We search for the pressure that brings the effective hole mass of CsLiZnF4 (P4/mmm) to 1.389 mₑ ± 0.020 mₑ, using r2SCAN in the unnamed code. Runs are restricted to 0, 2, 4, 6 and 8 GPa, with no intermediate settings possible.

Starting from 2 GPa gives 1.593 mₑ. The value is too high, but a single point gives no direction. At 0 GPa the result is 1.721 mₑ. By a linear estimate, the target lies at about 5.2 GPa. The next run uses 6 GPa, the nearest available, and gives 1.439 mₑ. A straight line through the two latest results crosses the target at roughly 7.1 GPa. With 8 GPa as the nearest available setting, the run gives 1.387 mₑ. The tolerance is met, and the search concludes.

For reference, the full sequence of runs is tabulated below.

| pressure (GPa) | hole mass (mₑ) |
|---|---|
| 2 | 1.593 |
| 0 | 1.721 |
| 6 | 1.439 |
| 8 | 1.387 |